The aim was to find, among 10 crystals that contain silicon, a crystal whose minimum direct gap is 5.861 eV to within 0.200 eV. Each candidate was calculated separately using PW91 in GPAW 26.7.0.

Listed here is the mean nearest-neighbour distance of each candidate, as obtained in earlier calculations.

```json
[
  {"candidate": "ZrSiO4", "structure": "Cmmm", "mean nearest-neighbour distance (Å)": 1.869},
  {"candidate": "Si3Sn", "structure": "R3m", "mean nearest-neighbour distance (Å)": 2.430},
  {"candidate": "TiSi2O6", "structure": "C222", "mean nearest-neighbour distance (Å)": 1.656},
  {"candidate": "SiO2", "structure": "P3_121", "mean nearest-neighbour distance (Å)": 1.634},
  {"candidate": "SnSiO4", "structure": "F-43m", "mean nearest-neighbour distance (Å)": 1.676},
  {"candidate": "TiSiO4", "structure": "Cmmm", "mean nearest-neighbour distance (Å)": 1.843},
  {"candidate": "SiO2", "structure": "I-42d", "mean nearest-neighbour distance (Å)": 1.634},
  {"candidate": "SiGe3", "structure": "P3m1", "mean nearest-neighbour distance (Å)": 2.451},
  {"candidate": "HfSiC2", "structure": "P6_3mc", "mean nearest-neighbour distance (Å)": 1.961},
  {"candidate": "Si3Ge", "structure": "R3m", "mean nearest-neighbour distance (Å)": 2.382}
]
```

The choice of the next candidate is guided by earlier results for crystals that contain silicon, in which a larger mean nearest-neighbour distance mostly coincided with a smaller minimum direct gap. For the first candidate, SiGe3, the minimum direct gap comes out as 0.159 eV. That is too low, so the next candidate should have a smaller mean nearest-neighbour distance: SiO2 (P3_121), at 1.634 Å. It gave 5.958 eV. This is close enough: SiO2 (P3_121) gives 5.958 eV, so no further candidates were calculated.